**Finding the uniaxial strain along z that gives KMgF3 (cubic perovskite) the wanted volume per atom**

I looked for the uniaxial strain along z at which KMgF3 (cubic perovskite) has a volume per atom of 12.37 Å³, within 0.01 Å³. The runs used PBEsol in the unnamed code. Keep in mind that the settings are limited to -3, -2.4, -1.8, -1.2, -0.6 and 0 %.

The starting point was -2.4 %, which gave 12.41 Å³.
The value is too high. From physics, stretching a crystal usually gives it more volume. So the next run uses -3 %. The result is 12.34 Å³.
-3 % and -2.4 % are neighbours among the settings. The target of 12.37 Å³ lies between their results, but neither is within the tolerance. The closest is -3 %, with 12.34 Å³. A straight line between the two reaches the target at about -2.74 %.